At which biaxial strain in the (001) plane does the mean nearest-neighbour distance of AgPt2IrMo4 (Pmm2) come to 2.7732 Å, within 0.0020 Å? This is answered by PBE calculations carried out in VASP 6.6.1. Results can be obtained at -0.75, 0, +0.75 and +1.5 % and at no intermediate or additional settings.

At 0 %, a value of 2.7550 Å is obtained. It is known that stretching a crystal usually moves its atoms apart. With the current value too low, +0.75 % was therefore chosen next, and 2.7704 Å was obtained.

The direction was right, but the change was too small. At +1.5 %, further on, 2.7785 Å is obtained. The target of 2.7732 Å is bracketed by the adjacent settings +0.75 % and +1.5 %, neither of which is close enough. The best available result is therefore 2.7704 Å, from +0.75 %. A straight line between the two results reaches 2.7732 Å at approximately +1.01 %.